### Reaching a target density in BaCa2Ti3O9 (Cmmm) by adjusting the biaxial strain in the (100) plane

Using PET-OMat-S in UPET 0.3.1, we look for the biaxial strain in the (100) plane that brings the density of BaCa2Ti3O9 (Cmmm) to 4.551 g/cm³, with a tolerance of 0.005 g/cm³. The available settings are limited to 0, +0.5, +1 and +1.5 %.

We start at 0 % and get 4.581 g/cm³. Our current value is too high, and stretching a crystal usually lowers its density. The search therefore moves to +0.5 %, which gives 4.550 g/cm³.

That is within the tolerance, so the search ends here. If we interpolate between the runs, the value would be exactly 4.551 g/cm³ at roughly +0.484 %.